The aim was to find, among 14 crystals that contain selenium, a crystal whose band gap equals 0.916 eV to within 0.040 eV. Each candidate was calculated in turn using AM05 in VASP.

The formation energy of each candidate, as obtained in earlier calculations, appears in the table below.

```
candidate      structure  formation energy (eV/atom)
ZnCdCu4Ge2Se8       Amm2                      -0.326
Cd3Te2Se            P3m1                      -0.455
MgZnSe2            Fd-3m                      -0.781
Cd4TeSe3            Pmm2                      -0.533
Zn4Te2SeS             C2                      -0.519
MgZnSe2             Imma                      -0.784
Pb2SeS            P4/mmm                      -0.500
VCu3SeS3             R3m                      -0.552
Ta3VSe10            Amm2                      -0.289
Cd4TeSe2S             Pm                      -0.524
Hg4Se3S            Pm-3m                      -0.052
GeBi2Te2Se2        I-4m2                      -0.109
Hg4Te3Se             R3m                      -0.184
SrMgSe2           P4/mmm                      -1.474
```

Among crystals that contain selenium, earlier results show that a higher formation energy generally goes with a smaller band gap. This trend guided the choice of candidates. For the first candidate, GeBi2Te2Se2, the calculation gave 0.000 eV. The result lies below the target. The next candidate, MgZnSe2 (Imma), has a lower formation energy (-0.784 eV/atom) and gave 0.000 eV. To raise the value, a candidate with a lower formation energy was selected. SrMgSe2, with -1.474 eV/atom, gave 0.907 eV. As the value lies within the tolerance, this is the crystal sought, found after three runs.